The aim is to find, among 12 films that contain tin, one with a band gap of 1.63 eV, within 0.10 eV. Candidates are calculated one after the other with r2SCAN in VASP. Previous calculations provide the following mean nearest-neighbour distance for the candidates.

```
candidate,crystal structure,film,mean nearest-neighbour distance (Å)
Cs2SnCl6(110),Fm-3m,14.6 Å,2.71
Sr2HfSnO6(100),I4/m,8.5 Å,2.11
SnO2(001),Fd-3m,6.7 Å,2.06
TiSnS4(110),Imma,10.0 Å,2.38
Ti3Sn(0001),P6_3/mmc,9.4 Å,2.81
Cd2Sn3O8(100),C2/m,10.6 Å,2.07
CoCuSn2(10-10),P-3m1,3.4 Å,2.56
GeSnO4(010),Cmmm,13.3 Å,1.93
Ge3Sn2C(11-20),P3m1,5.9 Å,2.26
Sn4PbSe5(100),I4/mmm,6.3 Å,2.81
SnTe(110),rock salt,4.5 Å,2.96
YAuSn(110),half-Heusler,9.4 Å,2.84
```

Previous results on films that contain tin indicate that the band gap is mostly smaller when the mean nearest-neighbour distance is larger. This trend directs the search.

Run 1: Ge3Sn2C(11-20), with a band gap of 0.00 eV.

Since the value is below the target, the search moves to a smaller mean nearest-neighbour distance. GeSnO4(010), at 1.93 Å, yields 1.57 eV.

This matches 1.63 eV within the tolerance. The search ends here.